We want to find the strain along [010] under uniaxial stress at which Ni2PdRuSi4 (Pm) has a volume per atom of 12.925 Å³, to within 0.004 Å³. The calculations are done with PET-OMAD-S in UPET. No settings other than 0, +0.75, +1.5 and +2.25 % can be used for a run.

We begin with +2.25 %, which yields 12.982 Å³. Known from physics: stretching a crystal usually gives it more volume. With the current value too high, the search moves to +0.75 % and obtains 12.927 Å³. The target is reached within the tolerance after two runs, and the search is complete.